Task: find which of 11 crystals that contain selenium has a minimum direct gap of 0.94 eV, within 0.05 eV. The minimum direct gap is calculated for one candidate at a time, with HSE06 in VASP. Structures were not relaxed in these runs. They had been relaxed earlier with rev-vdW-DF2. The mean atomic mass of each candidate is already known:

| candidate | mean atomic mass (u) |
|---|---|
| Sn6Se5S (Amm2) | 94.93 |
| In2Pb2Se5 (P-3m1) | 115.43 |
| WMoSe2S2 (P3m1) | 83.64 |
| Ge2Sn2SeS7 (P3m1) | 57.17 |
| WMo3Se8 (P-6m2) | 91.95 |
| Mo2Te3Se (P3m1) | 108.95 |
| Mo4Te6SeS (P3m1) | 105.04 |
| ZrSe2 (CdI2 type) | 83.06 |
| ZrSn2SeS5 (P3m1) | 63.10 |
| WMoTe2Se2 (P3m1) | 115.49 |
| Ge2SnTe2Se (P3m1) | 99.69 |

In earlier results for crystals that contain selenium, mean atomic mass and minimum direct gap mostly move in opposite directions. A higher mean atomic mass points to a smaller minimum direct gap. The next candidate is picked on that basis. Run 1 is WMoSe2S2. The minimum direct gap comes out at 1.84 eV. Too high. We choose WMoTe2Se2, with a higher mean atomic mass of 115.49 u. It gives 0.94 eV. This is the crystal in question, and the search is done.